To find a crystal with a minimum direct gap of 2.35 eV, within 0.10 eV, candidates from a set of 12 crystals of space group Cm are calculated one by one. The calculations use HSE03 in the unnamed code. All crystal structures in this set come from an earlier relaxation with r2SCAN. The search uses the mean atomic mass of each candidate, already known and given in this table.

| candidate | mean atomic mass (u) |
|---|---|
| AlGaIn4N6 | 53.3 |
| AlGa2In3P6 | 58.1 |
| Mg3Al2SnO8 | 26.7 |
| Y4AlGaN6 | 44.7 |
| K2Na2H4SeS3 | 25.3 |
| Zn3Al2SnO8 | 35.5 |
| AlGaSb4N6 | 55.6 |
| Al2Cd3SnO8 | 45.6 |
| Al2Ga3InSb6 | 92.4 |
| AlGa2In3Sb6 | 103.5 |
| In5Sb2AsP2 | 95.4 |
| Si7Ge4Sn | 50.5 |

Within crystals of space group Cm, previous results show an opposite trend between the two properties: as the mean atomic mass increases, the minimum direct gap mostly decreases. The next candidate is chosen with this in mind.

The search begins with K2Na2H4SeS3, which gives 3.72 eV. Too high, so the next choice is Si7Ge4Sn, whose mean atomic mass is higher (50.5 u). The result is 0.42 eV. A linear estimate from the last two results places the target near a mean atomic mass of 35.8 u. The closest remaining candidate is Zn3Al2SnO8, at 35.5 u. It gives 3.39 eV. Drawing a straight line through the last two points gives a mean atomic mass of roughly 40.8 u for the target, and the nearest remaining candidate, Y4AlGaN6 (44.7 u), yields 2.87 eV. To bring the result down, the search picks a crystal with a higher mean atomic mass: Al2Cd3SnO8 (45.6 u). It gives 2.32 eV. The search stops here, since this crystal is the one that was looked for.